**Target lattice parameter c of NbP (I4_1md): search over the pressure**

We search for the pressure that gives NbP (I4_1md) a lattice parameter c of 10.99 Å within 0.01 Å. The lattice parameter c is calculated with PET-OMAD-S+D3(BJ) in UPET 0.3.1. Only the settings 0, 2, 4 and 6 GPa are available for calculation.

A first calculation at 0 GPa gives 11.10 Å. The last result was too high. The relevant physical fact is that pressure usually shortens the lattice parameters. Accordingly, 2 GPa was chosen next. This run gave 11.05 Å.

Drawing a straight line through the last two runs gives about 4.4 GPa. At 4 GPa, the nearest available setting, the result is 11.00 Å. The target is met within the tolerance. The search ends with this run.